Problem: at which thickness of a film with (11-20) faces does the surface energy of TaNbAsP (P3m1) reach 2.125 J/m², to within 0.010 J/m²? We answer this with PBE calculations in VASP 6.6.1. Keep in mind that calculations are available only at 5.1, 6.7, 8.4 and 10.1 Å, so the answer has to be one of these settings.

Starting at 5.1 Å, we find 1.938 J/m². A value that is too low at an extreme setting leaves only one direction open. Accordingly, 8.4 Å was examined next, and it gave 2.160 J/m². We now know the target lies between 5.1 Å and 8.4 Å. Trying 6.7 Å in that interval, we find 2.126 J/m². The result lies within the tolerance, and we are done.